Among 11 crystals of space group Pmmn that contain nitrogen, I looked for a density of 6.38 g/cm³ to within 0.20 g/cm³, calculating one candidate at a time with PET-OMat-S in UPET.

Here is the mean atomic mass of each candidate, known in advance:

```
candidate  mean atomic mass (u)
HfTaN2                     96.9
ZrHfN2                     74.4
ZrHfNbCN2                  67.1
GaInN2                     53.1
ScGaN2                     35.7
ScAlN2                     25.0
ScTiN2                     30.2
Sc4GaInN6                  37.4
Nb2CN                      53.0
ZrSiN2                     36.8
HfNbN2                     74.9
```

Earlier results for crystals of space group Pmmn that contain nitrogen show that those with a higher mean atomic mass mostly have a higher density, and I used this to guide my choice. The search opens with HfNbN2, whose density turns out to be 11.02 g/cm³. That is too high, so next comes a crystal with a lower mean atomic mass: Sc4GaInN6, with 37.4 u. It gives 5.38 g/cm³. Falling short of the target, I turned to a crystal with a higher mean atomic mass, Nb2CN at 53.0 u. It gives 7.77 g/cm³. The window I ended up with runs from 37.4 u to 53.0 u. That is where the mean atomic mass of the crystal I wanted ought to fall, given the rule I followed and the numbers from three runs. But none of the candidates I had yet to try has a mean atomic mass inside it. The closest was Sc4GaInN6, at 5.38 g/cm³.